This section searches for the biaxial strain in the (0001) plane that gives Ga8Se5S3 (P3m1) a strain normal to the plane of 0.481 %, within 0.050 %, using PBE+D3(BJ) in the unnamed code. Calculations are available only at the following settings: -1, -0.5, +0.5 and +1 %.

The search begins with a run at +1 %, which gives -0.534 %. So far the result is too low, and a crystal that is stretched in a plane usually gets thinner across it. The search therefore moves to -0.5 %, on the side that corrects this, and obtains 0.259 %.

Fitting a straight line to the last two runs places the target at about -0.92 %. We take -1 %, the nearest available setting, which yields 0.508 %. With that, the target is reached within the tolerance and the workflow stops.